### Searching films with (11-20) faces for a target electron affinity

This search asks which of 12 films with (11-20) faces has an electron affinity of 3.821 eV to within 0.070 eV. Candidates are calculated one by one with HSE06, using VASP 6.6.1. All calculations start from structures relaxed with PBE. Here are the band gaps of the candidates, from calculations done before.

\begin{tabular}{lrrr}
\hline
candidate & crystal structure & film & band gap (eV) \\
\hline
Pb3SeS2(11-20) & P-3m1 & 4.3 Å & 2.37 \\
CaGa2As2(11-20) & R-3m & 8.1 Å & 0.74 \\
Li4SeS(11-20) & R-3m & 6.2 Å & 3.87 \\
Ga3SbAs2(11-20) & P3m1 & 8.4 Å & 1.49 \\
Mg2GeSe3(11-20) & P-3m1 & 7.9 Å & 1.91 \\
GaInAsP(11-20) & R3m & 8.3 Å & 1.86 \\
MgCdTe2(11-20) & R3m & 7.0 Å & 2.62 \\
Mg5Se2S3(11-20) & R3m & 8.2 Å & 3.98 \\
Al2PN(11-20) & P3m1 & 10.5 Å & 1.81 \\
LuF3(11-20) & P-3m1 & 5.8 Å & 8.41 \\
MgZnO2(11-20) & P3m1 & 9.9 Å & 3.67 \\
Ga2SbAs(11-20) & P3m1 & 10.6 Å & 1.30 \\
\hline
\end{tabular}

For films with (11-20) faces, earlier results suggest that as the band gap rises, the electron affinity tends to fall. That helps in choosing which candidate to try.

For Al2PN(11-20), the first candidate, the electron affinity is 3.690 eV. That falls short. A crystal with a smaller band gap is next, namely Ga3SbAs2(11-20) at 1.49 eV, giving 3.723 eV. This is too low, so we go to a crystal with a smaller band gap: Ga2SbAs(11-20), whose band gap is 1.30 eV. It gives 3.840 eV. This crystal is the one we were looking for.